Ti2WMoSi4 (Pmm2): choice of share of Si replaced by Sb for a target density of states near the Fermi level

For Ti2WMoSi4 (Pmm2), the share of Si replaced by Sb is varied until the density of states near the Fermi level comes within 0.01 states/eV per atom of 0.38 states/eV per atom. All runs use LAK in VASP. r2SCAN was used for the preceding structure relaxation. The choice of setting is limited to 0, 6.25, 12.5 and 25 %.

Starting at 12.5 % gives a value of 0.46 states/eV per atom. The value lies above the target. A second point is needed. At 25 %, the result is 0.52 states/eV per atom. That step was in the wrong direction. A run at 0 %, on the opposite side, gives 0.38 states/eV per atom. The search ends here, after three runs. The result is within the tolerance.